**Search over strain along [110] under uniaxial stress for a given uniaxial stress of Sr2NbRuO6 (P4/mmm)**

Which strain along [110] under uniaxial stress brings the uniaxial stress of Sr2NbRuO6 (P4/mmm) to 4.014 GPa, within 0.400 GPa? Calculations with PBE, done in VASP, settle this. The available settings are -2, -1, +1 and +2 %. No other setting can be run.

Run 1 is at -2 %. It gives -4.064 GPa. Result so far: too low. From physics, more stretching needs more tensile stress. The search therefore continues with +1 %, which gives 1.975 GPa. From the last two runs, a straight line puts the target at about +2.0 %. At +2 %, the closest setting, the run gives 3.920 GPa. This is close enough. The search stops.

The table lists all runs in the order in which they were made.

```
strain (%)  uniaxial stress (GPa)
-2                         -4.064
1                           1.975
2                           3.920
```